Calculations with PET-OMat-S in UPET are used to establish the biaxial strain in the (110) plane that gives Ti (fcc) a density of 4.76 g/cm³, to within 0.01 g/cm³. No settings other than -3, -1.5, 0, +1.5 and +3 % are available for runs.

A first calculation is made at −1.5 %, with the result 4.69 g/cm³. Because stretching a crystal usually lowers its density, a value that is too low indicates on which side the search should continue. Accordingly, −3 % is tried next, and 4.76 g/cm³ is obtained. The result agrees with the target, 4.76 g/cm³, to within the tolerance. The search is therefore stopped.